The question is which pressure brings the volume per atom of KCl (rock salt) to 26.9 Å³, within 0.3 Å³. Calculations with optB88-vdW in SIESTA 5.4.2 answer it. The available settings are limited to 0, 2, 4 and 8 GPa.

First run, at 0 GPa: 30.9 Å³. Current result: too high. Because pressure lowers the volume per atom, the search moves to 2 GPa. Result: 28.5 Å³. From a straight line through the two latest results, the target is expected near 3.3 GPa. At 4 GPa, the nearest setting available, the result is 26.8 Å³. This meets the target. Result: 4 GPa, 26.8 Å³, after three runs.